This section describes how I searched for the share of Sn replaced by Ca at which the density of SnTe (rock salt) equals 6.6 g/cm³ within 0.1 g/cm³, with calculations at the LDA level in SIESTA 5.4.2. Only 0, 25, 50, 75 and 100 % can be used as settings.

I started at 100 %, which gives 4.6 g/cm³. The value from the first run, taken at an end of the range, was too low. The settings left to try all lie on the same side of it. Of these, 75 % is next, with a result of 5.1 g/cm³. That moved the result toward the target without reaching it, so the next run was further along, at 50 %. It yields 5.6 g/cm³. The change was in the right direction but too small. Going further, to 25 %, gives 6.1 g/cm³. The last step went in the right direction but not far enough, so I continued to 0 %. It gives 6.6 g/cm³. That is close enough to the target of 6.6 g/cm³, and no further runs were needed.